# Searching films with (100) faces for a wanted electron affinity

Which of 15 films with (100) faces has an electron affinity of 3.5 eV, within 0.1 eV? To find out, we run HSE06@PBE calculations in GPAW, one candidate per run. One thing to keep in mind is that the structures were relaxed beforehand with a different method, PBEsol. Earlier calculations have the band gap for all the candidates, listed below.

```
candidate       crystal structure                    film  band gap (eV)
Hf3Sn2O10(100)                  –  9 Å, Sn at the surface            1.9
ZnCl2(100)                 Pna2_1                   6.4 Å            5.9
BiSbSe3(100)                 Pnma                   5.8 Å            1.4
ZnO(100)                 P4_2/mnm                   8.3 Å            2.9
ZrHfO4(100)                 I-4m2                   6.0 Å            5.6
Al2In3As5(100)               Imm2                   4.2 Å            2.2
GaInTe5(100)                  I-4                  15.9 Å            1.5
SnSiO4(100)               P-42_1m                   6.7 Å            3.7
NbAlO4(100)                  C2/m                  11.6 Å            5.4
MgAs2O6(100)             P4_2/mnm                   6.7 Å            3.9
CsHF2(100)                 I4/mcm                  12.2 Å            8.4
HfSnO4(100)                  Cmmm                   6.8 Å            3.4
Al2O3(100)                   C2/m                  17.3 Å            6.1
GaInP2(100)                Pmn2_1                  10.0 Å            1.7
Ta2O5(100)                   Pmmn                   5.8 Å            4.2
```

We can lean on earlier results here. For films with (100) faces, a larger band gap mostly comes with a smaller electron affinity. The first candidate is BiSbSe3(100), and it gives 4.2 eV. The value is too high. A crystal with a larger band gap is taken next, Al2In3As5(100) (2.2 eV), and gives 3.5 eV. So this is the crystal we were looking for.